Mean nearest-neighbour distance of Al4GaIr5 (P4/mmm) as a function of shear strain between [110] and [001]

At which shear strain between [110] and [001] does Al4GaIr5 (P4/mmm) reach a mean nearest-neighbour distance of 2.598 Å, within 0.003 Å? This is determined by calculations with r2SCAN in the unnamed plane-wave code. The permitted settings are 0, +1.5, +3 and +4.5 %. No other values can be requested.

The first run, at +3 %, gives 2.561 Å. Too low. To find the direction, the next run is made at +4.5 %, giving 2.542 Å. Fitting a straight line to the last two results puts the target near +0.1 %. The run at 0 %, the closest available setting, gives 2.596 Å. The result matches 2.598 Å within the tolerance. The search ends after three runs.